We look for the strain along [110] under uniaxial stress at which Sr2HfSnO6 (I4/m) has a band gap of 4.29 eV, within 0.01 eV, using LDA calculations in the unnamed plane-wave code. Calculations are available only at the following settings: -1, 0, +1 and +2 %.

The search begins at 0 %, with a result of 4.43 eV. Since the result is too high and one run cannot tell the direction, a second run follows at +1 %. It gives 4.36 eV. From the last two runs, a linear estimate gives about +2.0 %. The closest available setting, +2 %, yields 4.29 eV. With this value inside the tolerance, no further runs are needed.

Each run mentioned so far appears in the table below, listed in the order of calculation.

\begin{tabular}{lr}
\hline
strain (\%) & band gap (eV) \\
\hline
0 & 4.43 \\
1 & 4.36 \\
2 & 4.29 \\
\hline
\end{tabular}